We want the strain along [0001] under uniaxial stress at which the density of InAlN2 (R-3m) comes to 6.522 g/cm³, give or take 0.006 g/cm³. Calculations with PET-OMat-S in UPET 0.3.1 should tell us. The settings available for runs are 0, +0.75, +1.5 and +2.25 %, and only those.

Starting point: 0 %, which gives 6.591 g/cm³.

So far the result is too high. We know that stretching a crystal usually lowers its density, so that points to +1.5 % as the next setting. It gives 6.519 g/cm³.

Good enough: it is inside the tolerance band around 6.522 g/cm³, so no further runs are needed.